There are 12 crystals that contain tin to choose from. We look for one with a mean nearest-neighbour distance of 1.982 Å, within 0.030 Å, calculating one candidate at a time with MS-PBEl in VASP. The table below lists the mean atomic masses of the candidates, which are already known.

| candidate | structure | mean atomic mass (u) |
|---|---|---|
| SnO2 | P4_2/nmc | 50.24 |
| V6SnSb | Pm-3 | 68.27 |
| V2Sn | I4/mmm | 73.53 |
| AuSn4 | Ccce | 134.36 |
| AgSnBO4 | I-4 | 43.06 |
| SnO2 | Pa-3 | 50.24 |
| V6GeSn | Pm-3 | 62.12 |
| ZrSn3O8 | I-42m | 47.95 |
| BaSc2SnO6 | P4/mmm | 44.19 |
| CeSnO4 | P4/nmm | 53.80 |
| TiSnO4 | I-4m2 | 38.43 |
| ZrSnO4 | I4_1/a | 45.66 |

Earlier results for crystals that contain tin show that those with a higher mean atomic mass mostly have a larger mean nearest-neighbour distance. This trend guides the choice of the next candidate. Starting with SnO2 (Pa-3), we obtain 2.100 Å. The value lies above the target. A lower mean atomic mass is called for, and TiSnO4, at 38.43 u, gives 2.002 Å. This meets the target of 1.982 Å within the tolerance. The crystal sought has been found after two runs.